## Strain along [001] under uniaxial stress required for a given maximum zone-centre phonon frequency without LO shift of GeSnO4 (I-4m2)

Question: at which strain along [001] under uniaxial stress does the maximum zone-centre phonon frequency without LO shift of GeSnO4 (I-4m2) reach 788.8 cm⁻¹, within 0.8 cm⁻¹? Calculations with PET-OMAD-S in UPET 0.3.1 are used to answer it. The settings at which a run can be performed are -1.2, 0, +1.2 and +2.4 %, and no intermediate values are available.

Starting point: 0 %, with a result of 782.8 cm⁻¹.

Below target. To find the direction, the next run is made at +2.4 %, which gives 790.6 cm⁻¹.

Between 0 % and +2.4 % the value crosses the target. At +1.2 % the result is 786.8 cm⁻¹.

The search stops here without success. 788.8 cm⁻¹ falls between the results for +1.2 % and +2.4 %, which are adjacent settings, and neither comes within the tolerance. The nearest value, 790.6 cm⁻¹, belongs to +2.4 %. Interpolating linearly gives about +1.8 % for the target.